Which of the crystals that contain sulfur meets a target band gap

Target: a band gap of 2.84 eV, within 0.10 eV. Candidates: 12 crystals that contain sulfur. Method: B3PW91 in PySCF 2.15.1, one candidate per run. The geometries used here were relaxed with r2SCAN in an earlier step. The mean atomic mass is already known for every candidate:

```
candidate            mean atomic mass (u)
Cd2Hg2SeS3 (P3m1)                  100.14
HgPbTeS (P3m1)                     141.86
Ge3TeSeS (P3m1)                     76.09
BaS (rock salt)                     84.70
CdS (wurtzite)                      72.23
Cd4TeS3 (P-43m)                     84.18
Sn2TeS3 (C2)                        76.87
La2SO2 (P-3m1)                      68.38
Cu2S (Pn-3m)                        53.05
ZnHgTeS (P3m1)                     106.41
CdS (zinc blende)                   72.23
ZnHg2PbTe2S2 (P3m1)                124.13
```

Earlier results for crystals that contain sulfur show that a higher mean atomic mass mostly goes with a smaller band gap. This guides the choice.

The search starts with Ge3TeSeS, which gives 1.25 eV. Since the result lies below the target, Cu2S comes next, with a lower mean atomic mass of 53.05 u. Its value is 2.81 eV. With this result, the crystal sought is found after two runs.